Exercise: at which biaxial strain in the (001) plane does the density of MgAl3B8 (Pmmm) reach 3.084 g/cm³, within 0.010 g/cm³? Calculations with PBEsol in VASP answer this. We may compute the crystal at 0, +1.2, +2.4 and +3.6 % and at no other setting.

The first run, at +1.2 %, gives 3.016 g/cm³.

Because stretching a crystal usually lowers its density, a result that is too low calls for 0 % next. It gives 3.086 g/cm³. This matches 3.084 g/cm³ within the tolerance, which ends the search.